Locating a chosen volume per atom within crystals of space group Cmcm

Which of 13 crystals of space group Cmcm has a volume per atom of 10.7 Å³, within 0.3 Å³? To answer this, I calculated the volume per atom of one candidate after another with PBE+U in VASP. For all candidates, the mean atomic mass is known beforehand. The values are listed below.

```json
[
  {"candidate": "EuPt2PC", "mean atomic mass (u)": 117.02},
  {"candidate": "Na3Fe2O4", "mean atomic mass (u)": 27.18},
  {"candidate": "MnCdCuO4", "mean atomic mass (u)": 42.13},
  {"candidate": "Ba4MnAuO6", "mean atomic mass (u)": 74.77},
  {"candidate": "CaMgV2O6", "mean atomic mass (u)": 26.23},
  {"candidate": "GaNiF5", "mean atomic mass (u)": 31.92},
  {"candidate": "VFeO4", "mean atomic mass (u)": 28.46},
  {"candidate": "Eu2Al9Ir3", "mean atomic mass (u)": 80.24},
  {"candidate": "NaVZnO4", "mean atomic mass (u)": 29.04},
  {"candidate": "KNa2NiO3", "mean atomic mass (u)": 27.40},
  {"candidate": "Tl2CoF5", "mean atomic mass (u)": 70.34},
  {"candidate": "K2LiSb", "mean atomic mass (u)": 51.72},
  {"candidate": "La3FeSnO8", "mean atomic mass (u)": 55.33}
]
```

For crystals of space group Cmcm, earlier calculations show that the volume per atom mostly rises with the mean atomic mass: a higher mean atomic mass usually comes with a larger volume per atom. This guided my choice. For the first candidate, Eu2Al9Ir3, the calculation gives 17.6 Å³. The value is above the target. Moving to a lower mean atomic mass, I calculated K2LiSb, whose mean atomic mass is 51.72 u, and found 36.3 Å³. The result of K2LiSb departs from the expected trend and moves away from the target, so more than the mean atomic mass is involved. The search went on. Since the result exceeds the target, the next candidate has a lower mean atomic mass. I took CaMgV2O6 (26.23 u) and obtained 10.9 Å³. With this result, the crystal meets the target value 10.7 Å³, and no further candidates were needed.